Using VASP 6.6.1 with PBE, we calculate the maximum zone-centre phonon frequency without LO shift of 9 crystals of space group P3m1 one at a time until one comes within 20 cm⁻¹ of 419 cm⁻¹.

The table below summarizes what earlier calculations give for the bulk modulus of each candidate.

```
candidate,bulk modulus (GPa)
In4As3P,51
AlGaBiSb,41
TiAlCu,105
Cd2TeSe,39
Si3PbC4,168
BeCd2Te2Se,43
AlGa2As2P,68
Al4Bi2SbP,48
TaSi3C4,205
```

Earlier results for crystals of space group P3m1 show that those with a higher bulk modulus mostly have a higher maximum zone-centre phonon frequency without LO shift, which helps guide the choice here.

The first candidate is AlGaBiSb, with a maximum zone-centre phonon frequency without LO shift of 299 cm⁻¹. With the result below the target, we try AlGa2As2P, whose bulk modulus of 68 GPa is higher. Its result is 414 cm⁻¹. That does it. The calculation for AlGa2As2P gives 414 cm⁻¹, which meets the target after two runs.